CrAs (Pnma): finding the biaxial strain in the (100) plane for a given mean nearest-neighbour distance

Target: a mean nearest-neighbour distance of 2.409 Å for CrAs (Pnma), within 0.001 Å. Variable: biaxial strain in the (100) plane. Method: PET-OMat-S in UPET. The set of possible settings is fixed. It consists of -2.4, -1.6, -0.8 and 0 %.

The first run is at 0 %. It gives 2.425 Å. Because stretching a crystal usually moves its atoms apart and the current value is too high, the next setting to try is −0.8 %. This yields 2.418 Å. From the last two runs, a straight line puts the target at about −1.83 %. At −1.6 % the value is 2.413 Å. The last two runs define a straight line. It hits the target near −2.24 %. The run at −2.4 %, the nearest setting, gives 2.409 Å. That meets the tolerance, and the search stops after four runs.